The question here is which of the 15 crystals that contain nitrogen comes to a band gap of 2.95 eV, to within 0.10 eV. Calculations are done one candidate at a time, with r2SCAN in the unnamed plane-wave code. Geometry relaxation was done separately with rVV10, and the resulting structures were used as they stood. Known values of mean atomic mass for all candidates:

```
candidate  structure  mean atomic mass (u)
Al2PN          P-6m2                 24.74
BSbN2           C2/m                 40.15
AlB3N4          C2/m                 14.43
Al2BN3          Amm2                 17.80
BSbN2           Amm2                 40.15
AlB3N4          Amm2                 14.43
Ga2PN          P-6m2                 46.11
Ga2PN          P-3m1                 46.11
In2PN          P-6m2                 68.66
AlB2SbN2          Cm                 33.06
B3SbN2      P6_3/mmc                 30.37
Al2B2P3N       P-6m2                 22.81
ScBN2           C2/m                 20.95
B2AsN           C2/m                 27.64
AlBN2          P-6m2                 16.45
```

For crystals that contain nitrogen, earlier results link a higher mean atomic mass to a smaller band gap in most cases, so candidates were chosen with this in mind. First candidate: In2PN, 0.00 eV. Too low. Moving to a lower mean atomic mass, the search takes BSbN2 (Amm2), at 40.15 u, which returns 0.00 eV. With the result too low, the next choice is AlB3N4 (C2/m), which has a lower mean atomic mass (14.43 u). The calculation gives 3.20 eV. Taking the last two results as points on a straight line places the target at a mean atomic mass near 16.44 u. With 16.45 u, AlBN2 is the nearest remaining candidate. It gives 3.46 eV. The rule of thumb fails for AlBN2: its result is further from the target than before. Mean atomic mass therefore cannot be the only factor, and the search continues. To bring the value down, a candidate with a higher mean atomic mass is needed. Al2B2P3N, whose mean atomic mass is 22.81 u, gives 1.13 eV. On a linear estimate the target corresponds to a mean atomic mass of about 17.84 u. Among those left, Al2BN3 lies closest with 17.80 u. Its result is 2.99 eV. That matches 2.95 eV closely enough, so the search stops after six runs.